Calculations with SCAN in VASP 6.6.1 are used to find out which strain along [010] under uniaxial stress brings the band gap of TiSiO4 (P2) to 4.11 eV, to within 0.01 eV. Before these calculations, the crystal structures were relaxed with r2SCAN, which is another method. No settings other than -3.6, -2.4, -1.2 and 0 % can be used in the calculations.

At -3.6 %, the first calculation gives 4.15 eV.
Since the first result was too high and it came from the setting at the very end of the range, the search had to move in the only direction left. This led to -1.2 %, which gave 4.07 eV.
A linear estimate from the last two runs gives about -2.4 %. The next run is therefore made at -2.4 %, the nearest available setting, and gives 4.11 eV.
This meets the target of 4.11 eV within the tolerance, and the search ends.